The task is to find, among 8 crystals of three elements, one with an effective hole mass of 2.53 mₑ within 0.09 mₑ. Candidates are calculated one by one with PBEsol in GPAW 26.7.0. Before these calculations, the structures had been relaxed with PBE. Each candidate's band gap, as found in earlier calculations, appears in the table below.

```
candidate,band gap (eV)
SiPSe3 (P2_1/c),1.255
SiCO4 (I-4),6.827
HfTiO4 (P2_1/m),3.147
AlGa3O6 (Cm),2.398
HfAg4S4 (I-42m),0.922
InB3O6 (C2),3.186
MgGa2Se4 (I-42m),1.016
VGaO4 (Pmc2_1),1.321
```

For crystals of three elements, earlier results link a larger band gap to a larger effective hole mass in most cases. The choice of the next candidate follows this trend.

1. The first candidate is HfAg4S4, with an effective hole mass of 1.95 mₑ.
2. To raise the result, a crystal with a larger band gap is taken: AlGa3O6 (2.398 eV). Its result is 4.18 mₑ.
3. A straight line through the two latest results gives about 1.306 eV for the band gap. The nearest candidate left, VGaO4 at 1.321 eV, gives 2.57 mₑ.

Its result meets the target of 2.53 mₑ within the tolerance, and the search among the crystals ends.